Our goal is a formation energy of -1.16 eV/atom, within 0.03 eV/atom, and the candidates are 11 crystals of space group Pmmm. Each is calculated separately with LDA using SIESTA.

Each candidate's mean nearest-neighbour distance is available from earlier calculations, and the table that follows sets these values side by side.

```json
[
  {"candidate": "Zn3Pt3Si2", "mean nearest-neighbour distance (Å)": 2.613},
  {"candidate": "AlCuAgPt", "mean nearest-neighbour distance (Å)": 2.616},
  {"candidate": "NaZnHCl2", "mean nearest-neighbour distance (Å)": 2.267},
  {"candidate": "NaZnHI2", "mean nearest-neighbour distance (Å)": 2.539},
  {"candidate": "Cd2Ge2TeS3", "mean nearest-neighbour distance (Å)": 2.701},
  {"candidate": "AlNiAgPt", "mean nearest-neighbour distance (Å)": 2.614},
  {"candidate": "CaCuSeO", "mean nearest-neighbour distance (Å)": 2.252},
  {"candidate": "NaZnHBr2", "mean nearest-neighbour distance (Å)": 2.374},
  {"candidate": "HfV2WO8", "mean nearest-neighbour distance (Å)": 1.945},
  {"candidate": "Cu3Pt", "mean nearest-neighbour distance (Å)": 2.500},
  {"candidate": "Ta3WC4", "mean nearest-neighbour distance (Å)": 2.193}
]
```

In earlier results for crystals of space group Pmmm, a larger mean nearest-neighbour distance has mostly been accompanied by a higher formation energy. We use this trend to decide which of the candidates to examine. The first candidate is AlNiAgPt, and its formation energy comes out as -0.43 eV/atom. That result is too high, so a crystal with a smaller mean nearest-neighbour distance comes next: NaZnHBr2, whose mean nearest-neighbour distance is 2.374 Å. It gives -1.03 eV/atom. Drawing a straight line through the two latest results, we expect the target near a mean nearest-neighbour distance of 2.322 Å. The closest remaining candidate is NaZnHCl2 (2.267 Å), which yields -1.18 eV/atom. With that, the search is over, since this crystal matches the target within the tolerance after three runs.